**Finding the biaxial strain in the (001) plane that sets the volume per atom of TiTa (Cmmm)**

The task is to find the biaxial strain in the (001) plane at which TiTa (Cmmm) has a volume per atom of 17.83 Å³, within 0.01 Å³. Each trial is a SevenNet-0 calculation in SevenNet. The calculations can be carried out only at the following settings: 0, +1, +2 and +3 %.

We begin at 0 % and obtain 17.72 Å³. It is known that stretching a crystal usually gives it more volume. With the present result too low, that points us towards +1 %, and the calculation there gives 17.76 Å³. The straight line through the last pair of points crosses the target at about +2.7 %, so the next run is at +3 %, the nearest setting. It yields 17.90 Å³. Drawing a straight line through the two most recent results, we expect the target near +2.0 %. We therefore run at +2 %, the closest setting to hand, and obtain 17.83 Å³. This is within the tolerance, so the search stops here.